Search over pressure for a set density in HfSeS (P-3m1)

The question is at what pressure the density of HfSeS (P-3m1) reaches 7.63 g/cm³, to within 0.05 g/cm³. It is answered by calculations with LDA in VASP 6.6.1. For reference, the available settings are 0, 2, 4 and 8 GPa, and no others.

Starting at 4 GPa, the result is 7.91 g/cm³. Current result too high. Physically, pressure raises the density. That points towards 2 GPa, which returns 7.64 g/cm³. That is within the tolerance of the target, so the search stops here after two runs.